## Tuning the density of HfO2 (Pca2_1) by strain along [100] under uniaxial stress

At which strain along [100] under uniaxial stress does the density of HfO2 (Pca2_1) equal 10.55 g/cm³, within 0.01 g/cm³? PET-OMAD-S calculations in UPET 0.3.1 are used to answer this. Runs are available at -1, 0, +1 and +2 % and at no intermediate or further settings.

The run at 0 % is the first and gives 10.66 g/cm³. The result so far is too high. Since stretching a crystal usually lowers its density, the next run used +1 %, which gave 10.61 g/cm³. A linear estimate from the last two results gives about +2.2 %. The closest setting that can be used is +2 %, and it gives 10.55 g/cm³. This meets the target within the tolerance. The search stops here, with three runs made in total.